Take SiSn (P6_3mc). Which pressure gives it a minimum direct gap of 0.55 eV, to within 0.01 eV? We'll find out by running PBEsol in GPAW with local orbitals. We can't pick any setting we like. We can run at 0, 2, 4, 6 and 8 GPa, and only there.

The first run is at 0 GPa, and it gives 0.40 eV.

Too low at the extreme setting. So we can drop that end and look only the other way. 4 GPa is next. The result is 0.55 eV. Close enough to 0.55 eV. We can stop.